The question is at which thickness of a film with (001) faces the work function of TiSi2 (Cmcm) reaches 4.56 eV, within 0.01 eV. I answered it with r2SCAN calculations in GPAW. Before these calculations, the structures had been relaxed with PBEsol, which is another method. Runs are limited to 3.6, 5.3, 7.1 and 8.9 Å, and no other settings are available.

First run: 7.1 Å, giving 4.49 eV. The value is below the target, but a single run doesn't show the direction. A second run at 3.6 Å gives 4.34 eV. That moved the wrong way, so the next run is on the other side, at 8.9 Å. It gives 4.56 eV. Good enough, as it's inside the tolerance, and the search ends there.